### Tuning the mean nearest-neighbour distance of Ti7NbN8 (C2/m) by strain along [100] under uniaxial stress

The task is to find the strain along [100] under uniaxial stress at which the mean nearest-neighbour distance of Ti7NbN8 (C2/m) reaches 2.0965 Å, within 0.0007 Å. This is determined by calculations with PBEsol in the unnamed plane-wave code. Calculations are available only at the following settings: -2, -1, 0, +1 and +2 %.

Run 1 at +2 % gives 2.1072 Å. Stretching a crystal usually moves its atoms apart, and the value so far is too high. The next run accordingly uses 0 % and yields 2.1001 Å. The linear estimate is -1.0 %. The next run is therefore at -1 %, and it gives 2.0963 Å. The deviation from the target is within the tolerance, which ends the search.